Dependence of the maximum zone-centre phonon frequency without LO shift of AlInSbAs (R3m) on strain along [0001] under uniaxial stress

Calculations with PBE in GPAW 26.7.0 are used to identify the strain along [0001] under uniaxial stress that brings the maximum zone-centre phonon frequency without LO shift of AlInSbAs (R3m) to 334.88 cm⁻¹, within 0.70 cm⁻¹. The set of permitted settings comprises -1.5, -1, -0.5 and 0 % and nothing beyond these.

At −1 %, the first run produces a value of 336.60 cm⁻¹. This value is too high, and a single run does not indicate in which direction to proceed. A second run is therefore made at 0 %, giving 330.98 cm⁻¹. Drawing a straight line through the two most recent runs gives an estimate of about −0.69 %. Of the available settings, −0.5 % lies nearest, and the run there gives 333.28 cm⁻¹. Although the results for the adjacent settings −1 % and −0.5 % enclose the target of 334.88 cm⁻¹, both lie outside the tolerance. Of the two, −0.5 % gives the closer value, 333.28 cm⁻¹. On a linear interpolation the target would be reached at about −0.74 %.